**Biaxial strain in the (111) plane required for a given in-plane stress of InPt3 (Cu3Au type)**

The question is which biaxial strain in the (111) plane gives InPt3 (Cu3Au type) an in-plane stress of −6.835 GPa, allowing 0.600 GPa. It is settled by PBEsol calculations in VASP. Calculations are available only at the following settings: -1.6, -0.8, +0.8 and +1.6 %.

A first calculation at +0.8 % returns 2.753 GPa. The value so far is too high. Since more stretching needs more tensile stress, the next setting is −1.6 %, on the side this points to. It gives −6.748 GPa. The search is complete after two runs, since the result lies within the tolerance.